One of 8 crystals of space group P3m1 is wanted with a minimum direct gap of 1.17 eV, within 0.06 eV. Candidates are calculated one at a time with HSE06, using VASP.

Earlier calculations already provide the volume per atom of each candidate, listed in the table below.

```
candidate  volume per atom (Å³)
Al5InN6                    11.2
Al5InSb6                   30.3
Al5InP6                    21.3
SiGe                       21.3
MgHg2Te3                   34.8
GeSiC2                     11.0
Al5InAs6                   23.7
AlAgTe2                    26.9
```

Past results for crystals of space group P3m1 suggest that a larger volume per atom mostly comes with a smaller minimum direct gap. The search leans on that tendency when picking candidates.

The first candidate is MgHg2Te3, and its minimum direct gap comes out at 0.59 eV. Being too low, the result points towards a smaller volume per atom, so Al5InSb6 is tried next. Its volume per atom is 30.3 Å³, and it yields 1.20 eV. That falls inside the tolerance, so this is the crystal the search set out to find.